We have 11 crystals that contain indium, and we want the one whose band gap comes to 2.04 eV, give or take 0.07 eV. Each candidate gets its own r2SCANh calculation in the unnamed plane-wave code. The crystal structures were relaxed beforehand with PBEsol, and these calculations start from those structures.

To guide the choice we have the mean atomic mass for all candidates, as listed here.

| candidate | structure | mean atomic mass (u) |
|---|---|---|
| In3As2P | P3m1 | 87.55 |
| GaInN2 | P3m1 | 53.14 |
| InAlN2 | P3m1 | 42.45 |
| ScGaIn2N4 | R-3m | 50.04 |
| In2S3 | Imm2 | 65.16 |
| In5Sb2P3 | I-4m2 | 91.05 |
| ScInN2 | C2/m | 46.95 |
| YScGaInN4 | R3m | 46.80 |
| LaIn2BiO6 | R32 | 67.35 |
| In4Te3S3 | P1 | 93.83 |
| AlGa3In2Sb6 | P3m1 | 99.70 |

Earlier results give a useful rule for crystals that contain indium: where the mean atomic mass is higher, the band gap is mostly smaller. We let this guide the choice. Starting with In4Te3S3, the band gap is 1.86 eV. This is below the target. The next crystal is In3As2P, whose mean atomic mass of 87.55 u is lower. It gives 0.84 eV. That went the wrong way: In3As2P took us away from the target. The mean atomic mass is only a rough guide. As the result falls short of the target, GaInN2, with a lower mean atomic mass of 53.14 u, is calculated next and gives 1.31 eV. With the value below the target, InAlN2 is tried next for its lower mean atomic mass of 42.45 u. The result is 2.02 eV. This is the crystal we were looking for, so the search ends here.